Among 11 crystals that contain tellurium, one with a band gap of 1.9 eV is wanted, to within 0.1 eV. The band gap is obtained for each candidate in turn with HSE06@PBE, using GPAW 26.7.0. Before these calculations, the crystal structures were relaxed with r2SCAN+D3(BJ). The search is guided by the mean atomic mass, known for all candidates and given below.

| candidate | structure | mean atomic mass (u) |
|---|---|---|
| W3MoTe3SeS4 | Pm | 103 |
| W3MoTe4S4 | Pm | 107 |
| ZrGeTe4 | Cmc2_1 | 112 |
| Bi2TeSe2 | R-3m | 141 |
| Al7GaTe3Se3S2 | Pm | 59 |
| Sb4Te2SeS3 | Pm | 92 |
| Sb2TeS2 | I4_1md | 87 |
| In2TeSe | P6_3mc | 109 |
| BiSbTe2Se | Pm | 133 |
| W3MoTeSe3S4 | Pm | 95 |
| MoTeSe | C2/m | 101 |

Earlier results for crystals that contain tellurium show that those with a higher mean atomic mass mostly have a smaller band gap. This trend, which holds for crystals that contain tellurium, guides the choice of candidates.

The first calculation, for W3MoTeSe3S4, yields 1.1 eV. The result is below the target, which points to a crystal with a lower mean atomic mass. Sb2TeS2, whose mean atomic mass is 87 u, gives 1.9 eV. Being within the tolerance, this crystal satisfies the search, and no further candidates are examined.